A target effective electron mass among crystals of space group P2/m

This section describes a search over 8 crystals of space group P2/m. The target is an effective electron mass of 0.20 mₑ, with a tolerance of 0.02 mₑ, and each effective electron mass is computed with r2SCAN in VASP, one candidate at a time. We took the structures as relaxed with PBE and did not relax them again.

The table below gives the band gap for each candidate, taken from earlier calculations.

| candidate | band gap (eV) |
|---|---|
| Al2GaInCu4O8 | 1.4 |
| InCu7O4 | 0.3 |
| NaCrTeS4 | 1.0 |
| ZrSi2GeO8 | 2.0 |
| TaNbO5 | 2.9 |
| Ba4SnPbO8 | 1.6 |
| Si2GeSnO8 | 2.8 |
| AlGaCu2O4 | 1.6 |

For crystals of space group P2/m, earlier calculations show that the effective electron mass is mostly larger where the band gap is larger. We made use of this trend when choosing candidates.

Our first candidate, Al2GaInCu4O8, gives an effective electron mass of 0.54 mₑ. Too high, so we move to a smaller band gap. The candidate InCu7O4 has 0.3 eV and gives 0.21 mₑ. This is within the tolerance of the target value, so this crystal is the one we wanted and no further candidates need to be checked.